We want to know at which biaxial strain in its plane the film height of CdCl2 (single layer) reaches 2.91 Å, within 0.01 Å. We answer this with PBEsol calculations in GPAW. Runs are available at -1, 0, +1 and +2 % and at no other settings.

The search opens with a run at 0 %, which gives 2.87 Å.

Since the result is below the target and one run gives no direction, we add a run at +2 %, which yields 2.79 Å.

A straight line through the last two runs reaches the target at about -1.0 %. The nearest available setting is -1 %, which gives 2.91 Å.

That is within the tolerance, and the search stops here, after three runs in total.